Out of 9 crystals of three elements we seek one whose volume per atom is 10.99 Å³ to within 0.90 Å³, computing the volume per atom for one candidate at a time with LDA in CP2K 2026.2.

As a guide, the mean atomic mass of each candidate, already known, is listed in the following table.

```
candidate  structure  mean atomic mass (u)
NiSb2O6        P-31m                 44.25
ZnGaCu          Pmmm                 66.22
MgTi4O8         R-3m                 26.44
AlGa2P3        P-3m1                 43.23
Bi5SbTe9          Cm                154.34
BiSbTe3           Cc                142.71
B12AsP           R3m                 16.83
BSbP2          P-3m1                 48.63
In5BiSb4          Cm                127.01
```

In earlier results for crystals of three elements, those with a higher mean atomic mass mostly also had a larger volume per atom. This trend is used to decide which candidate to try next.

Candidate 1 is ZnGaCu, giving 15.17 Å³.

Since the value is too high, the next crystal should have a lower mean atomic mass. The choice is NiSb2O6, at 44.25 u, and it yields 11.05 Å³.

This crystal is the one that was looked for, so the search ends here.